**Tuning the mean nearest-neighbour distance of Zr2TiNiSi4 (Pm) by strain along [010] under uniaxial stress**

Calculations with r2SCAN in the unnamed plane-wave code were used to determine the strain along [010] under uniaxial stress for which Zr2TiNiSi4 (Pm) reaches a mean nearest-neighbour distance of 2.485 Å, within 0.001 Å. The available runs are restricted to -3, -2, -1 and 0 %, and intermediate settings were not computed.

Starting at 0 %, we obtain 2.495 Å. It is known that stretching a crystal usually moves its atoms apart. As the value so far is too high, the search turned to -2 %, where the result was 2.485 Å. With this the target of 2.485 Å is met within the tolerance, and the search is complete.